## Crystals of space group P-4m2: finding a match for a target effective electron mass

Which of these 10 crystals of space group P-4m2 has an effective electron mass of 0.199 mₑ, within 0.020 mₑ? We find out by calculating effective electron mass for one candidate after another with PBE in VASP 6.6.1. Earlier calculations give us the band gap for each candidate, listed here:

| candidate | band gap (eV) |
|---|---|
| MgZnO2 | 1.9 |
| Zr2HfGeO8 | 1.0 |
| Zr3HfSe8 | 0.4 |
| Zr3HfS8 | 0.9 |
| Zr2HfSnO8 | 2.4 |
| Li4Hf2SiGeO10 | 4.5 |
| CaZn5O6 | 1.0 |
| Na2LiInP2 | 0.4 |
| Zr2HfSiO8 | 1.6 |
| ScAlN2 | 2.2 |

For crystals of space group P-4m2, a larger band gap has mostly gone with a larger effective electron mass in earlier results, so that's a useful guide here.

Our first calculation is for Zr2HfSnO8, and it gives 0.458 mₑ. Too high. Next is Zr3HfS8, whose band gap is smaller at 0.9 eV, and it gives 0.199 mₑ. This one meets the target of 0.199 mₑ within the tolerance, which makes it the crystal we were after.